On the biaxial strain in the (0001) plane required for a specified density in HfSe2 (CdI2 type)

The question considered here is which biaxial strain in the (0001) plane brings the density of HfSe2 (CdI2 type) to 7.92 g/cm³, to within 0.01 g/cm³. It is answered by calculations in the chgnet package with CHGNet 0.3.0+D3(BJ). Runs were possible at -1.5, -1, -0.5 and 0 % only, and the discussion below is confined to these settings.

As a starting point, the calculation at 0 % gives 7.80 g/cm³.
At -1 %, the calculation gives 7.88 g/cm³. This setting was selected because the preceding value was too low and because stretching a crystal usually lowers its density.
A straight line through the last two results reaches the target at about -1.50 %. The nearest available setting is -1.5 %, which gives 7.91 g/cm³.
This lies within the tolerance, and the search therefore ends after three runs.

In summary, the complete sequence of runs is set out in the following table.

| strain (%) | density (g/cm³) |
|---|---|
| 0 | 7.80 |
| -1 | 7.88 |
| -1.5 | 7.91 |